Identifying a crystal with a target formation energy among crystals that contain gallium

Which of 12 crystals that contain gallium has a formation energy of -0.2282 eV/atom, within 0.0400 eV/atom? We calculated the formation energy with WC in GPAW 26.7.0, one candidate at a time.

The mean nearest-neighbour distance of each candidate, known from earlier calculations, is listed in the following table.

```
candidate    structure  mean nearest-neighbour distance (Å)
AlGaO3             R3c                                1.894
Li2Ga2Se3S          C2                                2.378
GaIn2As3          P3m1                                2.545
ScAlGa2N4         P3m1                                1.959
Ga5As4P            I-4                                2.421
AlGaPN      I2_12_12_1                                2.054
GaPt2Re        Heusler                                2.699
GaPt2W         Heusler                                2.717
Ga3Pt2           P-3m1                                2.533
Al3GaAs2N2       P-4m2                                2.155
Ga4AsP3          P-43m                                2.389
Ga2CdSiAs4       I-42m                                2.424
```

Among crystals that contain gallium, a larger mean nearest-neighbour distance has mostly been found together with a higher formation energy in earlier results, and the selection of candidates was guided accordingly.

For AlGaO3, the first candidate, the calculation yields -2.4944 eV/atom. With the value below the target, the search moved to GaPt2W, a crystal with a larger mean nearest-neighbour distance (2.717 Å), which gives 0.0032 eV/atom. Linear estimation from the two most recent results points to a mean nearest-neighbour distance of about 2.641 Å. Among the remaining crystals, GaPt2Re, with 2.699 Å, is closest and gave 0.1783 eV/atom. Contrary to the rule of thumb, the result for GaPt2Re moved away from the target, indicating that the mean nearest-neighbour distance is not the only factor. As the result exceeds the target, we turned to a crystal with a smaller mean nearest-neighbour distance, namely GaIn2As3 (2.545 Å), which yields -0.2170 eV/atom. As this value matches the target within the tolerance, the search ends with this crystal, after four runs in total.